Searching over biaxial strain in the (0001) plane for a target minimum direct gap in Al2Ga2InN5 (R3m)

For Al2Ga2InN5 (R3m) I wanted the biaxial strain in the (0001) plane at which the minimum direct gap reaches 2.192 eV, within 0.020 eV. I searched for it with LDA calculations in Quantum ESPRESSO 7.5. Runs can be done at -2, -1, 0, +1 and +2 % and at no other setting.

My first run was at 0 %. It gave 2.291 eV. The result lies above the target, but one run says nothing about the direction, so I added a run at -2 %. That gave 2.432 eV. A linear estimate from the last two runs points to about +1.4 %. I used +1 %, the closest available setting, and it gave 2.178 eV. Since this lies within the tolerance, no further runs were needed. The search took three runs in total.